Screening crystals that contain zinc by band gap

This search goes through 12 crystals that contain zinc looking for a band gap of 0.576 eV within 0.100 eV. The band gap of each candidate comes from a separate LDA calculation in VASP. We started from structures that had been relaxed with PBEsol. Each candidate's mean atomic mass is available from the outset and is listed below.

```
candidate,mean atomic mass (u)
ZnH4SeN2 (P2_1),22.0
Lu2Zn17 (R-3m),76.9
ZnTeH4N2 (P2_1),28.1
ZnTlPt2 (P4/mmm),165.0
Ta2ZnO6 (P4_2/mnm),58.1
MgZn4Te3Se2 (I-4m2),82.7
Mn3Zn4Pt (Cmmm),77.7
Zn3CdTe3Se (P4/mmm),96.3
Zn3HgTe4 (Cm),113.4
MgZnSiO4 (I2_12_12_1),26.0
LiZn5O3F5 (R3m),34.1
ZnCrTe2 (R-3m),93.1
```

Previous results for crystals that contain zinc show band gap mostly decreasing as mean atomic mass increases, so the candidates are chosen with that in mind.

Our first calculation is for ZnTlPt2, with a result of 0.000 eV.

That is too low, so we move to a crystal with a lower mean atomic mass: Zn3HgTe4, at 113.4 u. It gives 0.512 eV.

The result lies within the tolerance, which makes this crystal the answer.